### Search among crystals of two elements for a specified transverse speed of sound

Which of 16 crystals of two elements has a transverse speed of sound of 1.60 km/s within 0.10 km/s? To answer this, candidates were calculated one after another using MACE-MPA-0 as implemented in MACE 0.3.16. The following table lists, for each candidate, the volume per atom established in earlier calculations.

```
candidate    structure  volume per atom (Å³)
Si9C               R3m                 18.53
CoCu2             C2/m                 11.70
Zr7Co6            R-3m                 16.51
Mg4Ni3            C2/m                 16.34
CaSn3       Cu3Au type                 27.19
SiSn       zinc blende                 27.29
KBi2       cubic Laves                 36.83
NaF          rock salt                 13.32
CdTe         rock salt                 28.99
MgS          rock salt                 17.73
Cu2Si            P-62m                 12.33
V7Cu             Im-3m                 13.07
CaB6             Pm-3m                 10.06
Ni7Pd            Fm-3m                 11.56
Bi5Sb3             R3m                 35.40
ZrOs         CsCl type                 17.80
```

Earlier results for crystals of two elements show that those with a larger volume per atom mostly have a lower transverse speed of sound, and this trend was used to guide the choice of candidates.

Starting with Ni7Pd, the calculated transverse speed of sound is 3.15 km/s.

Since the result is too high, a candidate with a larger volume per atom was selected, namely CaSn3 (27.19 Å³), which gives 1.71 km/s.

Joining the last two points by a straight line suggests a volume per atom of roughly 28.38 Å³. We therefore calculated CdTe (28.99 Å³), the closest of those left, obtaining 1.66 km/s.

The search thus ends with this crystal, whose value agrees with the target of 1.60 km/s within the tolerance.